Sequential MACE-MPA-0+D3(BJ) calculations in MACE are used to identify, among 15 point defects in crystals that contain selenium, a crystal with a change in volume per atom of 1.795 % within 0.100 %. Previously calculated distances to the site's neighbours for all candidates are as follows.

| candidate | crystal structure | defect | mean distance to neighbours (Å) |
|---|---|---|---|
| Ga2In2Se3S | P3m1 | Br-doped, cell of 32 atoms | 2.64 |
| GaIn3TeSe3 | P3m1 | Ge-doped, cell of 32 atoms | 2.68 |
| WTeSe | P-6m2 | Nb-doped, cell of 24 atoms | 2.76 |
| Cd5SeS4 | Cm | Mn-doped, cell of 30 atoms | 2.46 |
| W3MoSe8 | Pmm2 | S-doped, cell of 24 atoms | 2.45 |
| MoSeS | Cm | I-doped, cell of 24 atoms | 2.74 |
| Bi3Te2Se | P3m1 | 25% S | 2.83 |
| Mo4Se5S3 | Cm | W-doped, cell of 24 atoms | 2.51 |
| Mo2TeSe2S | P3m1 | 8.33% V | 2.44 |
| Sn3SeS5 | P3m1 | Te-doped, cell of 36 atoms | 2.85 |
| Ga4SeS3 | P3m1 | I-doped, cell of 32 atoms | 2.72 |
| Cu2ZnSnSe4 | I-4 | In-doped, cell of 32 atoms | 2.60 |
| HfSe2 | CdI2 type | Nb-doped, cell of 27 atoms | 2.63 |
| GaIn3Se4 | P3m1 | 6.25% Sb, −2% biaxial strain in the (0001) plane | 2.79 |
| MgZnSe2 | R3m | 25% P | 2.45 |

Previous results for point defects in crystals that contain selenium establish a tendency for the change in volume per atom to be larger where the distance to the site's neighbours is larger. The search makes use of this.

1. Starting with MgZnSe2 with 25% P, the change in volume per atom is -1.930 %.
2. The value falls short of the target. GaIn3Se4 with 6.25% Sb, whose distance to the site's neighbours is larger at 2.79 Å, is calculated next. It gives 0.154 %.
3. The last value lies below the target. Moving to a larger distance to the site's neighbours, Te-doped Sn3SeS5 (2.85 Å) is calculated, and 1.796 % is obtained.

This crystal meets the criterion. The search ends after three runs.